### Zr3HfO8 (Amm2): setting the band gap through the choice of biaxial strain in the (001) plane

The question is at which biaxial strain in the (001) plane the band gap of Zr3HfO8 (Amm2) reaches 4.77 eV, within 0.01 eV. I approached it with r2SCAN calculations in VASP 6.6.1. The available settings are limited to -3, -2, -1 and 0 %, so the answer has to be taken from among these.

At 0 %, the calculation gives 4.68 eV. An extreme setting was used first, and the value it produced is too low. The remaining options are all on one side, so the next run is at -1 %, with the result 4.77 eV. This meets the target within the tolerance. The search is complete after two runs.